Among 10 films with (11-20) faces, we seek an ionisation energy of 3.57 eV, allowing a deviation of 0.09 eV. Calculations with r2SCAN in VASP 6.6.1 proceed one candidate at a time. The geometries rest on PBEsol, with which we relax each crystal before the calculations reported here. The following table gives, for every candidate, the band gap known from earlier calculations.

```
candidate           crystal structure    film  band gap (eV)
GaIn4Sb3As2(11-20)                R3m   8.9 Å           1.08
KNaI2(11-20)                     R-3m   4.7 Å           4.39
AlGa3As2P2(11-20)                 R3m   5.9 Å           0.53
Al5AsP2N2(11-20)                  R3m   7.1 Å           1.67
Zn4TeS3(11-20)                   P3m1   3.9 Å           3.40
K4ZnAs2(11-20)                   R-3m   5.7 Å           0.78
NaCoO2(11-20)                    R-3m   8.7 Å           0.46
MgS2(11-20)                      R-3m   5.9 Å           1.47
AlSb(11-20)                  wurtzite  13.1 Å           1.32
Al4InP5(11-20)                    R3m   7.8 Å           1.67
```

Earlier results for films with (11-20) faces show that those with a larger band gap mostly have a higher ionisation energy. This guides the choice of candidates. We begin with Al5AsP2N2(11-20), which gives 5.46 eV. We are above the target and move to NaCoO2(11-20), whose band gap of 0.46 eV is smaller. This gives 3.59 eV. With this crystal the search reaches its goal. It takes two runs in all.